### Which of the crystals that contain nitrogen had the wanted longitudinal speed of sound

Among 11 crystals that contain nitrogen, one was sought with a longitudinal speed of sound of 5.8 km/s, within 0.1 km/s. The PET-OMat-S+D3(BJ) calculations, run in UPET, took one candidate at a time.

The table gives the mean atomic mass of each candidate, known in advance.

| candidate | structure | mean atomic mass (u) |
|---|---|---|
| Zr3Si3N8 | R-3m | 33.57 |
| ScAlIn2N4 | R3m | 44.70 |
| Y2ScAlN4 | C2/m | 38.22 |
| MgZrN2 | R-3m | 35.89 |
| ScAlIn2N4 | P2/m | 44.70 |
| YInN2 | I4_1/amd | 57.94 |
| Al2PN | R3m | 24.74 |
| Sc3GaIn2N6 | C2 | 43.19 |
| Hf2GeN4 | Imma | 69.38 |
| Ga3In2N5 | R3m | 50.88 |
| YSc3InN5 | Cm | 40.86 |

For crystals that contain nitrogen, earlier results suggested that a higher mean atomic mass usually meant a lower longitudinal speed of sound, so the search followed that lead. The calculation for MgZrN2, the first candidate, gave 8.3 km/s. Too high, and the search moved to a higher mean atomic mass, choosing Hf2GeN4 (69.38 u), which gave 5.8 km/s. This was the crystal in question, since its value lay within the tolerance of the target.